**Finding the strain along [110] under uniaxial stress that gives Zr4CN2 (I4/mmm) the wanted volume per atom**

The aim here is to find the strain along [110] under uniaxial stress at which Zr4CN2 (I4/mmm) has a volume per atom of 13.993 Å³, within 0.010 Å³. The calculations use PBEsol in VASP 6.6.1. Keep in mind that results exist only at 0, +1, +2 and +3 %.

The first run, at +2 %, gives 13.971 Å³. The value so far is too low. Since stretching a crystal usually gives it more volume, the next setting to try is +3 %, which gives 14.025 Å³. The results for +2 % and +3 % bracket the target of 13.993 Å³, and there is no setting between them. Neither is within the tolerance, so the search stops without a match. The nearest result is 13.971 Å³, from +2 %. Connecting the two results by a straight line, the target is met at about +2.4 %.